Picking a crystal by its ionisation energy: a look at sheets that contain zirconium

Here the goal is an ionisation energy of 5.72 eV, to within 0.04 eV, and the candidates are 10 sheets that contain zirconium. Using rev-vdW-DF2 in Quantum ESPRESSO 7.5, we calculate them one at a time. Earlier calculations already give the mean nearest-neighbour distance of each candidate, as listed below.

```
candidate          form  mean nearest-neighbour distance (Å)
ZrHfSe3S       2 layers                               2.6181
ZrHf3Se8       2 layers                               2.6789
Zr2Hf3S10      2 layers                               2.5516
ZrSnS4     single layer                               2.5662
ZrSn2Se6   single layer                               2.7139
ZrHf2Se5S  single layer                               2.6322
ZrS2       single layer                               2.5671
ZrSe2          2 layers                               2.6950
ZrSn2S6        2 layers                               2.5790
ZrSeS          4 layers                               2.6071
```

Among sheets that contain zirconium, a larger mean nearest-neighbour distance has mostly gone together with a lower ionisation energy in earlier results. That helps decide which candidate to try.

1. ZrHf2Se5S goes first, and its ionisation energy comes out at 5.81 eV.
2. The result is above the target, so we turn to a crystal with a larger mean nearest-neighbour distance, namely ZrHf3Se8 (2.6789 Å), which gives 5.71 eV.

This crystal fits the target of 5.72 eV, and the search ends here.